Among 13 crystals that contain hafnium, the one sought has a volume per atom of 27.82 Å³, allowing 0.70 Å³. Its volume per atom is obtained candidate by candidate with rev-vdW-DF2 in CP2K 2026.2. Each candidate's mean atomic mass, known beforehand, is given in the following table.

| candidate | structure | mean atomic mass (u) |
|---|---|---|
| Hf4Te5S3 | Cm | 120.7 |
| Hf3TiO8 | Pmmm | 59.3 |
| HfO2 | Pbcn | 70.2 |
| Hf3TiS8 | P-3m1 | 70.0 |
| HfPbCO | P3m1 | 103.4 |
| HfSnSeS3 | Cm | 78.7 |
| ZrHfSe4 | C2/m | 97.6 |
| HfO2 | P4_2/nmc | 70.2 |
| Hf2CN | P4/mmm | 95.7 |
| SrHfO3 | cubic perovskite | 62.8 |
| Hf5Se7S3 | Cm | 102.8 |
| HfPtTe4 | P2/m | 147.3 |
| HfPdSe4 | P2/m | 100.1 |

Earlier results for crystals that contain hafnium show that those with a higher mean atomic mass mostly have a larger volume per atom. This guides the choice among the candidates.

HfO2 (P4_2/nmc) comes first. Its volume per atom is 10.88 Å³.

Since the result falls short of the target, Hf4Te5S3 follows, its mean atomic mass being higher at 120.7 u. The result is 28.09 Å³.

This is the crystal the search was looking for, found after two runs.